A crystal with a chosen mean nearest-neighbour distance among crystals that contain bismuth

This entry searches 13 crystals that contain bismuth for a mean nearest-neighbour distance of 1.8625 Å within 0.0400 Å, calculating one candidate at a time by MACE-MPA-0 in MACE.

Known beforehand is the mean atomic mass of each candidate. It is listed here.

| candidate | structure | mean atomic mass (u) |
|---|---|---|
| CrAgMoBiO8 | I-4 | 49 |
| GaIn3BiAs3 | Amm2 | 106 |
| Li2NbBiO6 | Amm2 | 41 |
| Bi2TeO2 | I4/mmm | 116 |
| Sc2RuBiO6 | R3 | 50 |
| Fe3Bi3S8 | R-3m | 75 |
| ScInBi2O6 | R3 | 67 |
| Ba4BiSb | Cmcm | 147 |
| Y2Mg3Bi4 | P-43m | 121 |
| AgAuSn6Bi2 | C2 | 144 |
| MgBi2O5 | Cmcm | 65 |
| InBi2BrO4 | P4/mmm | 85 |
| AlInBiP | R3m | 95 |

The choice is guided by a trend seen earlier for crystals that contain bismuth. Where the mean atomic mass is higher, the mean nearest-neighbour distance is mostly larger as well.

1. AlInBiP comes first and gives 2.5303 Å.
2. To bring the value down I take CrAgMoBiO8, whose mean atomic mass of 49 u is lower. It yields 1.8684 Å.

This crystal fits 1.8625 Å, and it ends the search after two runs.